Problem: determine the strain along the line at right angles to a shortest lattice vector under uniaxial stress that gives ZrHf2Se4S2 (single layer) a minimum direct gap of 2.495 eV ± 0.006 eV. Method: HSE06@PBE, as run in GPAW 26.7.0. All calculations used structures previously relaxed with r2SCAN. Calculations are available only at the following settings: 0, +0.75, +1.5 and +2.25 %.

A first calculation at +2.25 % gives 2.368 eV. An extreme setting was used first, and the value it produced is below the target. Because no setting lies further out, the search proceeds inward to +1.5 %, which gives 2.417 eV. A linear estimate gives about +0.31 %. The next run uses the nearest available setting, 0 %, and yields 2.491 eV. Since this value is within the tolerance, no further run is needed. In total, the search took three runs.